Setting the uniaxial stress of WP (WC type) by adjusting the strain along [11-20] under uniaxial stress

I search for the strain along [11-20] under uniaxial stress at which the uniaxial stress of WP (WC type) comes to 2.901 GPa, accepting a deviation of 0.300 GPa. Each run is a SevenNet-l3i5 calculation in SevenNet. For the calculations, I am limited to -2, -1, +1 and +2 %.

I start at −1 %, which gives −1.482 GPa. With the value too low, I use the fact that more stretching needs more tensile stress and pick +1 % next. This gives 1.469 GPa. The straight line through the last two runs crosses the target at about +2.0 %. I therefore calculate at +2 %, the nearest setting, which yields 2.924 GPa. At +2 % I obtain 2.924 GPa, which is close enough to 2.901 GPa. The search took three runs.